Which of 12 crystals of space group P3m1 that contain phosphorus has a formation energy of −0.5058 eV/atom, within 0.0200 eV/atom? We calculate the formation energy with PBE in VASP, one candidate at a time.

The table below gives the mean atomic mass of each candidate, which we know beforehand.

| candidate | mean atomic mass (u) |
|---|---|
| Al3In3As5P | 69.2 |
| Al3SbPN | 41.3 |
| GaSb2AsP2 | 75.0 |
| Ga4P3N | 48.2 |
| Al3SbP2 | 44.1 |
| Al2B2P3N | 22.8 |
| InAgPCl | 72.3 |
| Al4B2Sb4AsP | 60.2 |
| Ga4As3P | 66.8 |
| Al2Ga4PN5 | 36.2 |
| Ga6Sb3As2P | 80.4 |
| Al3InP4 | 40.0 |

Among crystals of space group P3m1 that contain phosphorus, earlier results show that the formation energy is mostly higher when the mean atomic mass is higher. This guides our choice of candidate.

Our first calculation is for Al2Ga4PN5, with a result of −0.6102 eV/atom. To bring the value up toward the target, we try Al3SbP2, with a higher mean atomic mass of 44.1 u. The result is −0.3960 eV/atom. If the mean atomic mass and the result were linked by a straight line, the target would sit at about 40.1 u. We choose Al3InP4, whose mean atomic mass of 40.0 u is closest, and get −0.5032 eV/atom. This lies within the tolerance, so the search ends with this crystal.